Biaxial strain in the (11-20) plane and the volume per atom of Al2Cu (CdI2 type)

This section determines, by PET-OMat-S calculations in UPET 0.3.1, the biaxial strain in the (11-20) plane for which the volume per atom of Al2Cu (CdI2 type) is 15.12 Å³, within 0.04 Å³. No settings other than 0, +1.5, +3 and +4.5 % are accessible to calculation.

The first run, at 0 %, gives 14.65 Å³. At this stage the result was too low. It is known that stretching a crystal usually gives it more volume. Accordingly, the search moved to +1.5 %, where the calculated value was 14.87 Å³. Drawing a straight line through the two latest results gives about +3.2 % for the target. The run is made at +3 %, the nearest available setting, and yields 15.11 Å³. This result lies within the tolerance, and the search ended.

The table below lists each run in the sequence in which it was performed.

| strain (%) | volume per atom (Å³) |
|---|---|
| 0 | 14.65 |
| 1.5 | 14.87 |
| 3 | 15.11 |